Question: at which strain along [0001] under uniaxial stress does the volume per atom of K2GeF6 (P-3m1) reach 14.381 Å³, within 0.010 Å³? Answered by calculations with MACE-MPA-0+D3(BJ) in MACE. Available settings for the runs: -1, -0.5, 0, +0.5 and +1 %. No other values can be run.

The first calculation, at 0 %, yields 14.425 Å³. So far the value is too high. The next run uses -1 %, chosen because stretching a crystal usually gives it more volume. It gives 14.330 Å³. From a linear estimate through the last two points, the target lies at about -0.46 %. The nearest setting available is -0.5 %, which gives 14.377 Å³. The target was 14.381 Å³, and this result is within tolerance. Done.